### Target volume per atom for NaLi2TiCuSe4 (P-42m): search over pressure

Calculations with CHGNet 0.3.0 in the chgnet package are used to determine the pressure at which the volume per atom of NaLi2TiCuSe4 (P-42m) equals 24.0 Å³, within 0.2 Å³. Calculations are available only at the following settings: 0, 1, 2 and 4 GPa.

Run 1 is made at 0 GPa and gives 25.4 Å³. It is known that pressure lowers the volume per atom. As the value was too high, the search moved to 1 GPa, and the result was 24.1 Å³. This meets the target within the tolerance. In total, two runs were needed.